Our task is to find a crystal. It should have a product of resistivity and mean free path of 8.638 ×10⁻¹⁶ Ω m², within 0.200 ×10⁻¹⁶ Ω m². The candidates are 10 crystals with the fcc structure, and we calculate them one by one with PBE in GPAW.

The next table shows one known value per candidate. It is the Fermi velocity, taken from earlier calculations.

```
candidate	mean Fermi velocity (×10⁵ m/s)
Ru	6.673
Zr	4.798
Li	7.963
Hf	4.432
K	8.092
Sn	14.518
Au	13.298
Ag	13.923
Ti	3.398
Cu	10.897
```

Earlier work on crystals with the fcc structure gives us a hint. If the Fermi velocity is higher, the product of resistivity and mean free path is mostly larger as well. We follow this hint when choosing. First we calculate Cu. The result is 6.791 ×10⁻¹⁶ Ω m². The value lies below the target. The next candidate should have a higher Fermi velocity. Au has 13.298 ×10⁵ m/s, and it gives 8.756 ×10⁻¹⁶ Ω m². Here we have found the crystal we were looking for. No more candidates need checking.